This search varies the share of N replaced by C for TaNbN2 (Pmm2). The target is a lattice parameter c of 5.0753 Å, give or take 0.0020 Å. The calculations use PBEsol in VASP. Runs are possible only at 0, 6.25, 12.5 and 25 %.

At 6.25 %, the first run yields 5.0882 Å. The value is too high. With one point the direction is unclear. At 25 %, the second run gives 5.1197 Å. Wrong direction. The next run goes to the other side, at 0 %, and yields 5.0745 Å. The tolerance is met, so the search ends. It took three runs in total. Interpolated, the point where the value equals 5.0753 Å lies near 0.36 %.